# Search among crystals of three elements for a target mean nearest-neighbour distance

Candidates: 12 crystals of three elements. Wanted: a mean nearest-neighbour distance of 2.5934 Å, allowing 0.0300 Å. Each is calculated in turn with SevenNet-0 in SevenNet. Candidates with their known mean atomic mass:

| candidate | mean atomic mass (u) |
|---|---|
| MgPd2Pt5 (I4/mmm) | 151.6 |
| Li4TeO5 (P-1) | 23.5 |
| MgZn2O3 (I4/mmm) | 33.8 |
| Li7InO4 (C2/m) | 18.9 |
| ScIrSi3 (I4mm) | 64.3 |
| NbWC2 (Imm2) | 75.2 |
| In4As3P (P-43m) | 89.4 |
| NbVZn6 (P4/mmm) | 67.0 |
| ScNbO4 (Cmmm) | 33.6 |
| Cu3Ag3Sn2 (Pm) | 94.0 |
| MgNb2S6 (P4_2/mnm) | 44.7 |
| V6GePb (P-6m2) | 73.2 |

In earlier results for crystals of three elements, a larger mean nearest-neighbour distance was mostly found together with a higher mean atomic mass. This steers the choice. For Li4TeO5, taken first, the calculated mean nearest-neighbour distance is 1.9965 Å. Result below target. Next candidate Cu3Ag3Sn2, whose mean atomic mass of 94.0 u is higher. It gives 2.7818 Å. From a linear estimate the target should lie at a mean atomic mass of about 77.1 u. The nearest candidate still untried is NbWC2, at 75.2 u, which gives 2.2406 Å. Linear estimate from the last two results: target near a mean atomic mass of 87.5 u. Closest remaining candidate is In4As3P (89.4 u). Result: 2.6227 Å. This crystal meets the target of 2.5934 Å. Search ended after four runs.